Finding, among crystals that contain lead, a crystal that meets a required maximum zone-centre phonon frequency without LO shift

This section follows a search among 10 crystals that contain lead for a maximum zone-centre phonon frequency without LO shift of 569.25 cm⁻¹, within 20.00 cm⁻¹, in which the candidates are calculated one at a time with PBEsol in VASP.

As a starting point, the following table lists the volume per atom for each candidate, as known from earlier calculations.

```
candidate,structure,volume per atom (Å³)
ZnPbS2,P6_3mc,25.5
TaPbNO2,P4/mmm,13.2
NbAlPb2O6,Fm-3m,12.0
ZrTiPb2O6,I4mm,13.3
ZrTiPb2O6,Pmm2,13.6
FePbO2,P4/mmm,13.7
Cs2PbCl6,Fm-3m,31.4
MgPb2SeS2,P-3m1,23.8
ZnPbSe2,P-4m2,29.6
SnPb,Pmma,38.1
```

Earlier results for crystals that contain lead show that those with a larger volume per atom mostly have a lower maximum zone-centre phonon frequency without LO shift. This guides the choice among the candidates. The first candidate is FePbO2, whose maximum zone-centre phonon frequency without LO shift comes out as 291.88 cm⁻¹. Being too low, this points towards a smaller volume per atom. The candidate NbAlPb2O6, with a volume per atom of 12.0 Å³, gives 805.83 cm⁻¹. Taking the last two results as lying on a straight line, one expects the target near a volume per atom of 12.8 Å³. We therefore calculate TaPbNO2, whose volume per atom of 13.2 Å³ is the closest left, and obtain 577.18 cm⁻¹. This is the crystal that was sought, and the search ends here.